This section looks for a crystal among 14 films with (11-20) faces that contain selenium whose electron affinity is 4.312 eV, within 0.060 eV. Candidates are calculated one after another with LDA in SIESTA. These calculations start from structures that had already been relaxed with PBEsol. Earlier calculations give the band gap for every candidate, as listed here.

| candidate | crystal structure | film | band gap (eV) |
|---|---|---|---|
| Zn3BeSeS3(11-20) | R3m | 3.8 Å | 3.540 |
| Zn3SeS2(11-20) | R3m | 3.9 Å | 3.412 |
| Zn4TeSe2S(11-20) | P3m1 | 10.0 Å | 1.823 |
| Zn2SeS(11-20) | R3m | 5.8 Å | 2.315 |
| ZnCdSeS(11-20) | P3m1 | 8.0 Å | 2.006 |
| InAgSeS(11-20) | R3m | 3.8 Å | 2.674 |
| Sn5Se4S(11-20) | R-3m | 4.2 Å | 1.159 |
| Zn4HgTe2Se3(11-20) | R3m | 8.3 Å | 1.545 |
| YInTeSe(11-20) | R3m | 4.2 Å | 1.674 |
| Hg3Te2Se(11-20) | P3m1 | 9.0 Å | 0.870 |
| GeSnTeSe(11-20) | R3m | 8.4 Å | 0.631 |
| MgCdSe2(11-20) | P3m1 | 10.7 Å | 1.925 |
| Zn2Cd3Se2S3(11-20) | R3m | 6.1 Å | 1.951 |
| Cd2TeSe(11-20) | P3m1 | 8.9 Å | 1.603 |

Among films with (11-20) faces that contain selenium, a larger band gap has mostly gone with a smaller electron affinity in earlier results, and the search uses this as a guide.

First in line is Zn3SeS2(11-20), with an electron affinity of 2.837 eV. The result falls short of the target. Moving to a smaller band gap, the next candidate is Hg3Te2Se(11-20) (0.870 eV), which gives 4.326 eV. That is within the tolerance: the crystal sought is Hg3Te2Se(11-20), with 4.326 eV, found after two runs.